### Screening films with (10-11) faces for a given surface energy

Among 13 films with (10-11) faces, one with a surface energy of 0.706 J/m², within 0.050 J/m², is sought. Candidates are calculated one at a time with SevenNet-0 in SevenNet. Earlier calculations give the mean nearest-neighbour distance of each candidate, as listed below.

```
candidate        crystal structure    film  mean nearest-neighbour distance (Å)
In2O3(10-11)                  R-3c   6.9 Å                                 2.13
ZrGe2O6(10-11)               P-31m  12.4 Å                                 1.89
CaMg2Sb2(10-11)              P-3m1  10.6 Å                                 2.90
TiB2(10-11)                 P6/mmm   6.1 Å                                 1.91
Al2O3(10-11)                  R-3c   6.0 Å                                 1.82
Gd2SeO2(10-11)               P-3m1   9.0 Å                                 2.35
Ta2VN3(10-11)                P-62m   9.6 Å                                 1.96
CaZn2Sb2(10-11)              P-3m1   6.9 Å                                 2.75
Bi(10-11)                     R-3m   7.5 Å                                 3.07
AlCu4(10-11)                  R-3m   4.5 Å                                 2.47
TaN(10-11)                   P-62m   9.7 Å                                 2.06
CaSi2(10-11)                  R-3m   9.7 Å                                 2.62
IrTe2(10-11)             CdI2 type   8.6 Å                                 2.63
```

Among films with (10-11) faces, a larger mean nearest-neighbour distance mostly goes with a lower surface energy, according to earlier results. The choice of candidate follows this. The search starts with Al2O3(10-11), which gives 1.085 J/m². That lies above the target. Choosing a larger mean nearest-neighbour distance leads to TaN(10-11), at 2.06 Å, which gives 1.546 J/m². TaN(10-11) goes the wrong way, which shows that mean nearest-neighbour distance is not all that matters. The search continues from here. Since the value is too high, CaSi2(10-11) follows, with its larger mean nearest-neighbour distance of 2.62 Å. The result is 0.717 J/m². This crystal meets the target within the tolerance, which ends the search.